Question: what biaxial strain in the (10-10) plane gives AlB4N5 (R3m) an in-plane stress of 13.25 GPa, within 1.00 GPa? Runs at several settings with GFN1-xTB in tblite answer it. The available settings are -2, -1, +1 and +2 %. Runs at other values are not possible.

We start at -1 % and obtain -7.26 GPa.

Current value: too low. Because more stretching needs more tensile stress, the search moves toward +2 %. Result: 12.58 GPa. This is within the tolerance, so the search stops here.